The ionisation energy is calculated with r2SCAN in the unnamed plane-wave code for one candidate at a time, until one of 12 films with (001) faces gives 4.201 eV within 0.100 eV.

The mean nearest-neighbour distance of each candidate is known from earlier calculations and is listed below.

```
candidate       crystal structure    film  mean nearest-neighbour distance (Å)
NaIO4(001)                 I4_1/a   5.7 Å                                1.881
GaCl2(001)                   Pnna  14.2 Å                                2.314
AlSiP3(001)                  Pnma  12.1 Å                                2.245
HfO2(001)                  P2_1/c   5.2 Å                                1.977
WPbO4(001)                 I4_1/a  11.9 Å                                1.908
HfTe2(001)                  Fd-3m  11.3 Å                                2.817
CdO(001)                 P4_2/mnm   5.4 Å                                2.141
ScAl2InO6(001)             P2_1/c  10.3 Å                                1.847
ScN(001)                rock salt  11.3 Å                                2.198
Mg4Zn3O7(001)                C2/m  13.4 Å                                2.044
Ag2SeO4(001)                 Fddd   9.4 Å                                1.863
Pb2TeSe(001)                 C2/m  21.8 Å                                3.050
```

The choice is guided by a trend seen in earlier results for films with (001) faces: as the mean nearest-neighbour distance rises, the ionisation energy mostly falls.

1. The search starts with CdO(001), for which 5.578 eV is obtained.
2. Since the value is too high, GaCl2(001) is calculated next for its larger mean nearest-neighbour distance of 2.314 Å. The result is 7.402 eV.
3. The value for GaCl2(001) departs from the target despite the rule of thumb, indicating that the mean nearest-neighbour distance is not decisive by itself. The search proceeds. Since the value is too high, Pb2TeSe(001) is calculated next for its larger mean nearest-neighbour distance of 3.050 Å. The result is 4.223 eV.

The crystal sought is thus identified after three runs.